The question addressed here is at which share of Sn replaced by Si the lattice parameter a of Ge5Sn3 (Amm2) reaches 4.155 Å, within 0.020 Å. It is answered by PBE calculations in the unnamed plane-wave code. Within the present scheme, calculations are possible exclusively at 0, 33.3, 50, 83.3 and 100 %.

The search begins at 0 %, where the value is 4.324 Å.

The search began at an extreme of the available settings. The value obtained there was too high, which leaves only settings on one side. Of these, 50 % is taken next and gives 4.154 Å.

The target, 4.155 Å, is thus reached within the tolerance after two runs.